Identification of a crystal with a given ionisation energy from among films that contain germanium

Using PBE in GPAW 26.7.0, the ionisation energy is calculated for one candidate after another, in order to find which of 13 films that contain germanium reaches 7.4 eV within 0.2 eV. The values of mean nearest-neighbour distance from earlier calculations are collected in the following table.

\begin{tabular}{lrrr}
\hline
candidate & crystal structure & film & mean nearest-neighbour distance (Å) \\
\hline
Si2GeSnC2(100) & I-4m2 & 3.5 Å & 1.9747 \\
SiGeO4(100) & P2\_1 & 4.4 Å & 1.6700 \\
MgGeN2(11-20) & P3m1 & 4.9 Å & 1.8714 \\
Ge3TeSeS(010) & Cm & 6.0 Å & 2.4835 \\
Ge4Se5S3(100) & C2 & 10.2 Å & 2.3150 \\
BaGeF6(11-20) & R-3m & 11.2 Å & 1.9578 \\
Ge2SnTe2Se(11-20) & P3m1 & 6.3 Å & 2.6732 \\
NaAlGe(100) & P4/nmm & 4.2 Å & 2.6676 \\
ZrGeSeO3(001) & – & 11 Å, Se at the surface & 1.9597 \\
ZnGeN2(11-20) & R3m & 9.7 Å & 1.8741 \\
Ge2SnTeSe2(11-20) & P3m1 & 4.1 Å & 2.6738 \\
GePb(110) & zinc blende & 4.5 Å & 2.7633 \\
Ti3Pt3SiGe2(100) & I-4m2 & 8.4 Å & 2.5125 \\
\hline
\end{tabular}

Among films that contain germanium, the ionisation energy has in earlier results mostly fallen as the mean nearest-neighbour distance rises, and the search is guided accordingly.

1. The search begins with ZrGeSeO3(001). Its ionisation energy is calculated to be 4.8 eV.
2. The value is too low. Taking MgGeN2(11-20) next, whose mean nearest-neighbour distance is 1.8714 Å and thus smaller, gives 5.2 eV.
3. To raise the result, the search moves to a smaller mean nearest-neighbour distance: SiGeO4(100), with 1.6700 Å, gives 8.3 eV.

The search therefore ends without a match. On the evidence of the results so far and the rule that guided the search, the wanted crystal should have a mean nearest-neighbour distance between 1.6700 Å and 1.8714 Å, yet none of the untried candidates falls within that interval. The closest value obtained was that of SiGeO4(100), at 8.3 eV.